This search determined the biaxial strain in the (0001) plane at which the volume per atom of NbN (NiAs type) equalled 10.779 Å³ within 0.040 Å³, using PBEsol in the unnamed plane-wave code. Calculations could be carried out only at -2.4, -1.2, 0, +1.2 and +2.4 %.

Starting at 0 %, the calculation returned 10.437 Å³. The result up to this point was too low. Because stretching a crystal usually gives it more volume, the setting was changed to +1.2 %. This gave 10.620 Å³.

A linear estimate from the last two runs gave about +2.2 %, and the calculation was therefore made at +2.4 %, the nearest setting, yielding 10.803 Å³. This met the tolerance, and the search stopped after three runs.